# Tuning the in-plane stress of HfNiIr2Si4 (Pm) by biaxial strain in the (010) plane

To find the biaxial strain in the (010) plane at which HfNiIr2Si4 (Pm) has an in-plane stress of 3.179 GPa within 0.300 GPa, runs at several settings are calculated with PBE in CP2K 2026.2. Calculations are available only at -1.6, -0.8, +0.8 and +1.6 %.

A first run at -0.8 % yields -1.649 GPa. So far the value is too low. It is known that more stretching needs more tensile stress, and this points to +0.8 % as the next setting. The calculation there gives 1.619 GPa. A straight line through the last two runs reaches the target at about +1.56 %. The nearest available setting is +1.6 %, which gives 3.144 GPa. That is close enough to the target of 3.179 GPa, and the search stops here.